For CaCl2 (Pnnm), we look for the share of Cl replaced by S at which the gap between filled and empty levels equals 0.489 eV within 0.100 eV. Each run uses PBE in SIESTA 5.4.2. Before these calculations, we relax the crystal structures with PBEsol. Our calculations admit no settings other than 0, 6.25, 12.5 and 25 %.

We begin at 0 % and obtain 5.408 eV. With the first run at the outermost setting and its value too high, all remaining settings lie on a single side. The calculation therefore continues with 12.5 %, which yields 0.752 eV. Still short of the target after a step in the right direction, we go on to 25 % and obtain 0.445 eV. With this value inside the tolerance, the search stops. It takes three runs in all. The runs, interpolated, give 0.489 eV exactly at about 23.21 %.

For reference, the next table gathers all of these runs in the sequence in which they were performed.

| share replaced (%) | gap between filled and empty levels (eV) |
|---|---|
| 0 | 5.408 |
| 12.5 | 0.752 |
| 25 | 0.445 |